We are given 12 crystals that contain oxygen and wish to find one whose mean nearest-neighbour distance lies within 0.010 Å of 2.100 Å. The mean nearest-neighbour distance is computed for a single candidate at a time, with PET-OMat-S in UPET.

For every candidate the mean atomic mass is known beforehand, as listed here.

```
candidate,mean atomic mass (u)
Mg4TeO7 (F-43m),28
Y2SeO2 (I4/mmm),58
BaHfSn2O7 (Imma),60
BaTiO3 (cubic perovskite),47
MnAl2O4 (spinel),25
Sr2FeTeO6 (I4/m),45
NaYCo4O8 (F-43m),34
Li8GeO6 (P6_3cm),15
Hf2TiGeO8 (P-4m2),50
Zr2HfVO8 (Pmm2),45
MgZn3O4 (Pmm2),36
TiGeO4 (P-42_1m),31
```

We are guided by earlier results for crystals that contain oxygen: within this group, a higher mean atomic mass mostly goes with a larger mean nearest-neighbour distance.

The search opens with TiGeO4, which gives 1.922 Å.

The target has not been reached, and so the next choice is BaTiO3, with a higher mean atomic mass (47 u). This gives 2.184 Å.

Too high, so a lower mean atomic mass is wanted. We take MgZn3O4 (36 u), which yields 1.996 Å.

Too low, so a higher mean atomic mass is wanted. We take Sr2FeTeO6 (45 u), which yields 2.105 Å.

That matches the target of 2.100 Å, so this crystal is the one sought.